For ZrHfSn2S8 (C2/m), the biaxial strain in the (001) plane is varied until the volume per atom comes to 25.075 Å³, within 0.090 Å³. The calculations use SevenNet-l3i5 in SevenNet 0.13.0. No settings other than -2.4, -1.2, 0, +1.2 and +2.4 % can be run.

At 0 %, the result is 24.258 Å³. The current value is too low. Since stretching a crystal usually gives it more volume, the next run uses +1.2 %, which gives 24.688 Å³. From the last two runs, a linear estimate gives roughly +2.3 %. The closest setting that can be used is +2.4 %. It yields 25.121 Å³. That meets the target of 25.075 Å³. Search complete.